Which biaxial strain in the (001) plane gives Al4As3P (Pmm2) the wanted volume per atom

The volume per atom of Al4As3P (Pmm2) is to be brought to 22.554 Å³ (tolerance 0.030 Å³) by varying the biaxial strain in the (001) plane. Each run uses PET-MAD-S 1.6 in UPET 0.3.1. The calculations can be done at 0, +1, +2 and +3 % and at no other settings.

At +2 % the first run gives 22.758 Å³. So far the value is too high. The next run uses 0 %, chosen because stretching a crystal usually gives it more volume. It gives 22.308 Å³. Straight-line estimate: +1.1 %. Next run at the nearest available setting, +1 %. Result 22.537 Å³. That meets the target 22.554 Å³ within tolerance. Search stopped after three runs.